### Screening crystals that contain cobalt for a target maximum atomic spin moment

The aim is to find which of 12 crystals that contain cobalt has a maximum atomic spin moment of 0.531 μB, within 0.050 μB. The maximum atomic spin moment is calculated with vdW-DF-cx in SIESTA, one candidate at a time. Structural relaxation was carried out in advance with PBE, and the values were calculated for those structures.

Earlier calculations provide the density of states near the Fermi level for every candidate. These values are collected in the following table.

\begin{tabular}{lr}
\hline
candidate & DOS within 0.2 eV of the Fermi level (states/eV per atom) \\
\hline
CoNiCuSn (P2\_1/m) & 1.0 \\
Mn3Co3Ge2 (Amm2) & 1.1 \\
Co3Cu2 (Immm) & 1.1 \\
CoNiPt (P2/m) & 1.2 \\
TiAlCoAg (P4mm) & 0.9 \\
Co2Cu2Ag (R3m) & 1.0 \\
CoRh (R-3m) & 1.6 \\
Fe3Co2Ni (P-3m1) & 1.2 \\
CoRu2 (CdI2 type) & 1.5 \\
MnCoB8 (P2/m) & 0.4 \\
CoCu (I4\_1/amd) & 1.0 \\
Mn3CoSi4 (R3) & 0.7 \\
\hline
\end{tabular}

Earlier results for crystals that contain cobalt show that those with a higher density of states near the Fermi level mostly have a larger maximum atomic spin moment. This trend guides the choice of the next candidate.

We begin with CoNiPt, for which the calculation gives 1.823 μB. To bring the value down toward the target, we move to a lower density of states near the Fermi level with Mn3CoSi4, whose density of states near the Fermi level is 0.7 states/eV per atom. Its result is 0.488 μB. This crystal meets the requirement, and the search is complete after two runs.